## Screening crystals that contain boron for a target band gap

This search covers 12 crystals that contain boron. We seek a band gap of 0.80 eV within 0.10 eV. Each candidate is calculated in turn with PBEsol in SIESTA. Before these calculations, all structures had been relaxed with PBE. The table lists the mean atomic mass of each candidate, which is already known.

| candidate | structure | mean atomic mass (u) |
|---|---|---|
| MnCoB2 | Pmn2_1 | 33.87 |
| B2SbN | R3m | 39.35 |
| BaBPF10 | P-62m | 28.39 |
| Al3In2B3N8 | Pm | 28.44 |
| AlBAs2 | R3m | 46.91 |
| LaAl2B | P6_222 | 50.92 |
| B2PN | R3m | 16.65 |
| YAlBN3 | P3m1 | 28.12 |
| TiMn2B6 | R-3m | 24.73 |
| AlBN2 | Cm | 16.45 |
| Cr5B3 | I4/mcm | 36.55 |
| Ca3Zn3B2N6 | I4mm | 30.15 |

Among crystals that contain boron, those with a higher mean atomic mass mostly have a smaller band gap, according to earlier results. The search uses this trend.

For Cr5B3, the first candidate, the band gap is 0.00 eV.

Since the value is too low, we try Ca3Zn3B2N6. Its mean atomic mass of 30.15 u is lower. The result is 0.00 eV.

Below the target, the search moves to a lower mean atomic mass and takes TiMn2B6 (24.73 u). This gives 0.00 eV.

Since this is too low, a crystal with a lower mean atomic mass is taken next: B2PN, with a mean atomic mass of 16.65 u, which gives 0.24 eV.

Since this is too low, a crystal with a lower mean atomic mass is taken next: AlBN2, with a mean atomic mass of 16.45 u, which gives 2.83 eV.

We report a negative result. Based on the data and the selection rule, the sought crystal should have a mean atomic mass from 16.45 u to 16.65 u. The remaining candidates all lie outside this interval. B2PN came closest, with 0.24 eV.